The target is a shear modulus of 67.41 GPa, with a tolerance of 1.00 GPa. There are 15 crystals of space group Cmmm that contain platinum to choose from. Each shear modulus comes from an EAM calculation in LAMMPS 22 Jul 2025. Each candidate has a known volume per atom from previous calculations. The table shows these values.

```
candidate    volume per atom (Å³)
Co2NiPt                     11.76
FeCo5Pt6                    12.86
Al7Pt                       15.80
FeNi2Pt                     11.45
Fe4Ni3Pt                    11.46
CoNiPdPt                    12.90
TiPt2                       15.67
Fe2Co3Pt                    11.43
Cu5AgPt2                    12.73
FeNi9Pt2                    11.23
Fe9Pd2Pt                    12.43
CoNi2Pt                     11.60
Ni5Pd2Pt                    12.35
Fe4Co5Pt                    11.55
Fe2Ni2PdPt3                 12.79
```

Earlier results for crystals of space group Cmmm that contain platinum show a trend. Those with a larger volume per atom mostly have a lower shear modulus. This trend guides the choice of candidates. Candidate one is Fe2Co3Pt. Its calculated shear modulus is 77.82 GPa. The result is above the target. The next candidate should have a larger volume per atom. That is Cu5AgPt2, at 12.73 Å³, which gives 33.59 GPa. The last two results, joined by a straight line, suggest a volume per atom of about 11.74 Å³. Co2NiPt is nearest among those left, at 11.76 Å³. It gives 60.52 GPa. The linear estimate for the volume per atom is about 11.51 Å³. Of the remaining crystals, Fe4Co5Pt is closest, at 11.55 Å³. The value is 67.89 GPa. This crystal reaches 67.41 GPa within the tolerance. The search stops here.